We look for the biaxial strain in the (001) plane that brings the mean nearest-neighbour distance of Ta2O5 (Pmmn) to 1.912 Å, to within 0.001 Å, calculating with CHGNet 0.3.0 in the chgnet package. Only the settings -1.5, -1, -0.5 and 0 % were available for the calculations.

At -1.5 %, the first calculation gives 1.886 Å. The value so far is too low. Since stretching a crystal usually moves its atoms apart, the next setting should lie on the side that corrects this, so we try -0.5 %, which gives 1.904 Å. Going by a straight line through the last two runs, the target lies at about -0.06 %. So the next run is at 0 %, the nearest possible setting, which gives 1.911 Å. The result is within the tolerance, so the search is complete after three runs in total.

Below is the full list of runs from this part of the work, in chronological order.

| strain (%) | mean nearest-neighbour distance (Å) |
|---|---|
| -1.5 | 1.886 |
| -0.5 | 1.904 |
| 0 | 1.911 |